At which pressure does the lattice parameter c of Sc3In2N5 (Immm) come to 15.42 Å, within 0.02 Å? Calculations with LDA in Quantum ESPRESSO 7.5 are used to answer this. Calculations are available only at the following settings: 0, 5, 10 and 20 GPa.

A first calculation at 5 GPa gives 15.73 Å.

Because pressure usually shortens the lattice parameters, a value that is too high points the search towards 10 GPa, where the result is 15.62 Å.

A linear estimate based on the last two runs gives about 19.1 GPa. Taking the nearest available setting, 20 GPa, the result is 15.43 Å.

As this falls within the tolerance, the search is complete.